At which pressure does the mean nearest-neighbour distance of MgZn (CsCl type) come to 2.82 Å, within 0.01 Å? We answer this with calculations using PBEsol in VASP. The settings available for the runs were 0, 2.5, 5 and 7.5 GPa, and no others.

At 7.5 GPa, the first calculation gives 2.72 Å. The value so far is too low. Since pressure usually brings the atoms closer together, the next setting should lie on the side that corrects this, so we try 2.5 GPa, which gives 2.78 Å. Drawing a straight line through the last two results, we expect the target at about -0.8 GPa. The nearest setting we can use is 0 GPa. It gives 2.82 Å. The result is within the tolerance, so the search is complete after three runs in total.